# Adjusting biaxial strain in the (001) plane to set the strain normal to the plane of Pt2SnPb7 (Cm)

The question is at which biaxial strain in the (001) plane the strain normal to the plane of Pt2SnPb7 (Cm) equals -0.434 %, to within 0.100 %. It is answered by PBEsol calculations carried out in CP2K 2026.2. Runs are available only at the following settings: -1, -0.5, +0.5 and +1 %.

Starting at -0.5 %, the result is 0.491 %.

As a crystal that is stretched in a plane usually gets thinner across it, a value that is too high indicates on which side to continue. The next run uses +0.5 % and yields -0.485 %.

The search is terminated: the tolerance is satisfied after two runs.